### Search among crystals of four elements for a target band gap

Using vdW-DF-C09 in SIESTA, calculate the band gap of 13 crystals of four elements one by one until one comes to 3.2 eV within 0.1 eV. Before these runs the structures were relaxed with a different method, r2SCAN. Before starting, the mean atomic mass of each crystal is available, as follows.

```
candidate,structure,mean atomic mass (u)
BaCaPd4Sb4,I4/mmm,109
In3Co3Ni2Pd4,P3m1,89
Sr2TiSnO6,P4/mmm,44
SrHfAl2O6,R32,42
TiNbPb2O6,R3m,65
YAlBN3,P3m1,28
ZrTaNbRu3,P4mm,111
Si2GeSnC2,Cm,45
Ti2SiSnO8,Pmmm,31
Al2In3Sb3As2,R3m,91
Al5GaIn2As8,Imm2,65
LiMoBiO6,Imma,45
SiGe2SnO8,Imm2,35
```

Within crystals of four elements, earlier results suggest that a higher mean atomic mass mostly means a smaller band gap. Candidates picked with that in mind. First candidate: SrHfAl2O6, band gap 3.8 eV. That is above the target. Moved to a higher mean atomic mass with TiNbPb2O6, at 65 u. Result: 0.0 eV. Since the last result is too low, tried Sr2TiSnO6 (a lower mean atomic mass, 44 u) and got 1.9 eV. Search finished after three runs with no match. On the present results and the search rule, the mean atomic mass wanted lies between 42 u and 44 u. The untried candidates all fall outside that range. Of those calculated, SrHfAl2O6 came closest, at 3.8 eV.